Goal: find the biaxial strain in the (0001) plane at which the mean nearest-neighbour distance of TiSiC2 (P3m1) reaches 1.9254 Å, within 0.0009 Å. Calculated with PET-OMAD-S in UPET 0.3.1. Settings are limited to -2.4, -1.2, 0, +1.2 and +2.4 %. Other values cannot be run.

Started at +2.4 %. Result: 1.9283 Å. So far the value is too high. We know that stretching a crystal usually moves its atoms apart. That points to 0 %, which gives 1.9217 Å.

From a straight line through the last two results: about +1.3 %. Nearest setting, +1.2 %, gives 1.9256 Å. Close enough to 1.9254 Å. Search done after three runs.